# ZnCdO2 (P3m1) and biaxial strain in the (0001) plane: a step-by-step search for a wanted in-plane stress

Here we search for the biaxial strain in the (0001) plane that brings the in-plane stress of ZnCdO2 (P3m1) to 2.974 GPa, to within 0.300 GPa. Each trial is a calculation with PBE in SIESTA. Only -2.4, -1.2, +1.2 and +2.4 % are available as settings for the runs, and any answer must be chosen from among them.

Our first calculation, at +1.2 %, yields 1.319 GPa. Since the result so far is too low and since more stretching needs more tensile stress, the sensible next step is +2.4 %. Running it gives 2.979 GPa. This is close enough to 2.974 GPa to count as a match, so no further runs are needed. In total we made two runs.